Tuning the band gap of MgPbO2 (Amm2) through the biaxial strain in the (010) plane

The question addressed by these PBEsol calculations in VASP 6.6.1 is at which biaxial strain in the (010) plane the band gap of MgPbO2 (Amm2) equals 0.60 eV, within a tolerance of 0.01 eV. Only the settings -1.5, -1, -0.5 and 0 % were available for the runs.

The first run, at 0 %, gives 0.71 eV. The opening run sat at one end of the available settings, and the value it produced was too high. The remaining candidates all lie on one side, so -1 % comes next. Its result is 0.60 eV. This meets the target of 0.60 eV within the tolerance, so the search stops after two runs.